For CoGe2 (Cmce), the biaxial strain in the (001) plane is sought at which the volume per atom comes to 14.26 Å³, within 0.01 Å³. Each run is a calculation with PBEsol in GPAW. The set of settings at which calculations were possible is limited to -0.5, 0, +0.5 and +1 %.

A first run is made at 0 %, giving 14.07 Å³.
Given that the present result is too low, and given that stretching a crystal usually gives it more volume, the appropriate next setting is +1 %. It gives 14.26 Å³.
The search is thus complete after two runs: +1 % gives 14.26 Å³, which is within the tolerance.